# Matching a wanted mean nearest-neighbour distance within crystals of space group P2_1 that contain germanium

Task: among 10 crystals of space group P2_1 that contain germanium, find one whose mean nearest-neighbour distance is 2.40 Å, within 0.01 Å. Candidates are computed one after another. We use PBEsol in GPAW.

The table below lists the known mean atomic mass of each candidate.

```
candidate  mean atomic mass (u)
CoPtGe2                    99.8
Re2SiGe                   118.3
PdRuSiGe                   77.1
SiGeAs2O                   53.3
MnFeGe2                    64.0
Ru2SiGe                    75.7
Pd2SiGe                    78.4
SiGe5                      65.2
Ge5Pb                      95.1
Mn2SiGe                    52.6
```

Among crystals of space group P2_1 that contain germanium, a higher mean atomic mass mostly goes with a larger mean nearest-neighbour distance. Earlier results show this. We use it to pick the next candidate.

The first calculation is for Re2SiGe. It yields 2.43 Å. This is too high. So a crystal with a lower mean atomic mass comes next. That is CoPtGe2, with a mean atomic mass of 99.8 u. It gives 2.40 Å. This crystal meets the target of 2.40 Å. The search stops here.